We look for the share of Te replaced by S at which NbTe2 (CdI2 type) has a density of 7.26 g/cm³, within 0.06 g/cm³. All runs use rev-vdW-DF2 in VASP. The available settings are limited to 0, 12.5, 50, 87.5 and 100 %.

Starting at 87.5 % gives 4.99 g/cm³. The value is too low, but a single run cannot tell which way to move. At 12.5 % we get 7.11 g/cm³.

Still short of the target after a step in the right direction. The next run, at 0 %, gives 7.27 g/cm³. The result meets the target of 7.26 g/cm³ within tolerance, and the search is complete. Between the runs, linear interpolation places exactly 7.26 g/cm³ at about 0.8 %.